Density of Ni2CuRu2 (C2/m) as a function of biaxial strain in the (100) plane

For Ni2CuRu2 (C2/m), the biaxial strain in the (100) plane is adjusted until the calculated density lies within 0.01 g/cm³ of 10.38 g/cm³. All runs use MACE-MPA-0 in MACE 0.3.16. The set of permitted settings is restricted to -2.4, -1.6, -0.8 and 0 %.

At 0 % the calculation yields 10.20 g/cm³. Present result: too low. Relevant relation: stretching a crystal usually lowers its density. Next setting: −0.8 %. Result at −0.8 %: 10.29 g/cm³. From the last two runs a linear estimate gives about −1.60 %, so the next run is at −1.6 %, the nearest setting to it. It returns 10.38 g/cm³. The deviation from 10.38 g/cm³ is within the tolerance. The search is complete after three runs.